Calculations with CHGNet 0.3.0 in the chgnet package, done for one candidate at a time, are used to find which of 11 crystals of space group R3 has a longitudinal speed of sound of 4.170 km/s, within 0.060 km/s.

For each candidate, earlier calculations provide the volume per atom:

| candidate | volume per atom (Å³) |
|---|---|
| Mg2TaMoO6 | 11.58 |
| Li2NbVO6 | 10.46 |
| AlFe2BiO6 | 11.45 |
| Mn2InBiO6 | 12.60 |
| LaFe2BiO6 | 12.70 |
| ScFe3O6 | 10.99 |
| Ti2FeRuO6 | 10.76 |
| AgSn2SbO6 | 15.10 |
| ZrFe2PbO6 | 12.61 |
| ZrTiCoNiO6 | 11.14 |
| LaScRuBiO6 | 13.30 |

Since earlier results for crystals of space group R3 show a lower longitudinal speed of sound mostly where the volume per atom is larger, the candidates are chosen with this in mind.

The search begins with LaFe2BiO6, which gives 4.458 km/s. The next candidate, LaScRuBiO6, has a larger volume per atom (13.30 Å³), as the last result was too high. It gives 4.515 km/s. With LaScRuBiO6, the result moved away from the target, so factors other than the volume per atom play a part. The search goes on. For AgSn2SbO6, chosen for its larger volume per atom of 15.10 Å³ after a result that was too high, the calculation gives 4.204 km/s. Since the result falls within the tolerance of the target, this crystal is the answer and the search ends.